This search finds the share of As replaced by Sb for which the lattice parameter b of Ga5InAs3P3 (Pm) equals 4.085 Å within 0.008 Å. Calculations: PET-OMat-S, UPET. Calculations exist for 0, 33.3, 66.7 and 100 % and for no other settings.

A first calculation at 100 % returns 4.195 Å.

The first run used an end setting and gave a value that was too high. Only settings on one side remain. The next is 66.7 %, which gives 4.138 Å.

A straight line through the last two points gives about 36 %. The nearest available setting is 33.3 %. It yields 4.085 Å.

This lies within the tolerance of the target. The search took three runs.